### TiHClO (Pmm2): locating the biaxial strain in the (001) plane that yields a chosen strain normal to the plane

This entry records a search for the biaxial strain in the (001) plane at which TiHClO (Pmm2) has a strain normal to the plane of 0.43 %, to within 0.09 %. All runs use PBEsol in VASP. Only the settings -1.6, -0.8, +0.8 and +1.6 % were available for the calculations.

The series began at -1.6 %, with a result of 0.79 %. It is known that a crystal that is stretched in a plane usually gets thinner across it. As the present value is too high, the search moved to +0.8 %, which gave -0.52 %. A straight line through the last two runs reaches the target at about -0.94 %. The nearest available setting, -0.8 %, gave 0.43 %. The result agrees with the target of 0.43 % within the tolerance, so no further runs are needed. The search took three runs.

The following table lists the runs in the order of their execution.

```
strain (%)	normal strain (%)
-1.6	0.79
0.8	-0.52
-0.8	0.43
```